**Locating a crystal with a given volume per atom among crystals of space group Cmmm**

Using PET-OMat-S in UPET, we calculate the volume per atom of 10 crystals of space group Cmmm one at a time until one comes to 21.2 Å³, within 0.4 Å³. For each candidate the mean atomic mass is known in advance, as shown in the following table.

```
candidate  mean atomic mass (u)
AlIn3Pt2                  126.9
CrCu5                      61.6
Fe2CoNi                    57.3
MnZn3                      62.8
Mg2InSn                    70.5
Nb2WO8                     45.2
Ag3Pt                     129.7
Fe3Pd                      68.5
Zr3MoN4                    53.2
BiSbO4                     65.8
```

In earlier results for crystals of space group Cmmm, candidates with a higher mean atomic mass have mostly had a larger volume per atom, which points the search in a useful direction. We calculate MnZn3 first and obtain 14.0 Å³. To bring the value up, we pick AlIn3Pt2, whose mean atomic mass of 126.9 u is higher. This yields 21.3 Å³. So this crystal is the answer, matching 21.2 Å³ closely enough.